The question here is which of 17 films that contain silver has an electron affinity of 3.253 eV, within 0.100 eV. The electron affinity is calculated with PBEsol in VASP 6.6.1, one candidate at a time. Earlier calculations give the mean nearest-neighbour distance for every candidate, as listed in the following table.

| candidate | crystal structure | film | mean nearest-neighbour distance (Å) |
|---|---|---|---|
| AgP2(001) | P2_1/c | 7.1 Å | 2.244 |
| CuAgBr2(11-20) | R3m | 8.1 Å | 2.453 |
| AgReO4(001) | I4_1/a | 5.7 Å | 1.859 |
| In2AgAsSe2(100) | I-4m2 | 4.3 Å | 2.540 |
| Na2AgCl3(001) | – | 8 Å, Na at the surface | 2.716 |
| TaNbAg2O6(11-20) | R-3 | 5.5 Å | 1.925 |
| Li3AgPCl(11-20) | R3m | 7.1 Å | 2.405 |
| NaAgO2(100) | C2/m | 5.6 Å | 2.086 |
| LiAgTe(110) | half-Heusler | 9.2 Å | 2.753 |
| CsAgCl2(001) | – | 11 Å, Ag at the surface | 2.739 |
| LaZnAgAs2(11-20) | P3m1 | 8.6 Å | 2.603 |
| TiAg4S4(100) | I-42m | 8.8 Å | 2.344 |
| AgBiPI(11-20) | R3m | 4.1 Å | 2.552 |
| ScAgS2(11-20) | R3m | 5.5 Å | 2.418 |
| BaAgAs(11-20) | P6_3/mmc | 4.6 Å | 2.750 |
| Li8Ag2O5(111) | – | 13 Å, Ag at the surface | 2.012 |
| BaAg2SnSe4(010) | I222 | 11.1 Å | 2.620 |

Earlier results for films that contain silver show that those with a larger mean nearest-neighbour distance mostly have a smaller electron affinity. This guides the choice of the next candidate.

A first calculation for TiAg4S4(100) yields an electron affinity of 4.779 eV.

Since the result is too high, we move to LiAgTe(110), whose mean nearest-neighbour distance of 2.753 Å is larger. Its result is 3.198 eV.

The result agrees with 3.253 eV within the tolerance, so this is the crystal that was sought.